**How we set the static permittivity of LuVO4 (I4_1/amd) by changing the strain along [001] under uniaxial stress**

The question was at which strain along [001] under uniaxial stress the static permittivity of LuVO4 (I4_1/amd) would reach 11.85, within 0.10, and we answered it with PBEsol calculations in the unnamed code. Only the settings -1.2, 0, +1.2 and +2.4 % are admissible for the calculations.

We started at +2.4 % and got 13.59. That first run, at the outermost setting, gave a value that was too high. Nothing lay past it, so we went the other way to 0 %, and the result was 12.05. The direction was right, but we had not gone far enough. We continued to -1.2 %, which came out at 11.54. We ran out of settings without a match. The neighbouring settings -1.2 % and 0 % bracketed 11.85, yet both results missed the tolerance. Of the two, 0 % came closest, at 12.05. Drawing a straight line between them put the target at roughly -0.5 %.